Finding the share of W replaced by Nb that gives W2SeS3 (single layer) the wanted mean nearest-neighbour distance

So here's the problem: for W2SeS3 (single layer), what share of W replaced by Nb gives a mean nearest-neighbour distance of 2.51 Å, to within 0.01 Å? We'll work it out with PET-OMat-S calculations in UPET. We can only run the calculation at a fixed set of settings, namely 0, 25, 50, 75 and 100 %.

At 75 %, the first calculation comes out at 2.47 Å.

That's too low, but one run doesn't tell us which way to go, so we try 50 % next. It gives 2.46 Å.

That moved us the wrong way, so we try 100 %, on the other side, and get 2.51 Å.

That meets the target of 2.51 Å within the tolerance. The search took three runs in total.